Which of 10 crystals that contain ruthenium has a density of states near the Fermi level of 0.323 states/eV per atom within 0.020 states/eV per atom? Candidates are calculated one after the other with SCAN in VASP 6.6.1. Structures were taken from a prior relaxation with PBEsol. For all candidates the mean atomic mass is available in advance:

| candidate | structure | mean atomic mass (u) |
|---|---|---|
| Fe2CoRu | P4/mmm | 67.92 |
| SrCaRu2O6 | Amm2 | 42.58 |
| LaRu2Ge2 | I4/mmm | 97.26 |
| YRu3Si2 | P6/mmm | 74.71 |
| Al2CuPtRu2 | P-4m2 | 85.79 |
| IrRu | P-3m1 | 146.64 |
| Ba2ZrRuO6 | Fm-3m | 56.29 |
| AlNiRuMo | P4mm | 70.67 |
| TiRuS4 | Cmmm | 46.20 |
| IrRu | C2/m | 146.64 |

Earlier results show that densities of states near the Fermi level of crystals that contain ruthenium mostly rise with their mean atomic masses. The choice of candidates follows this.

First run: IrRu (P-3m1), with a density of states near the Fermi level of 0.785 states/eV per atom. Too high. Moving to a lower mean atomic mass, the next run is Ba2ZrRuO6 (mean atomic mass 56.29 u), with a result of 0.715 states/eV per atom. Above target. Next is SrCaRu2O6, with a lower mean atomic mass (42.58 u). Result: 0.310 states/eV per atom. This meets the target of 0.323 states/eV per atom, so the search ends with this crystal after three runs.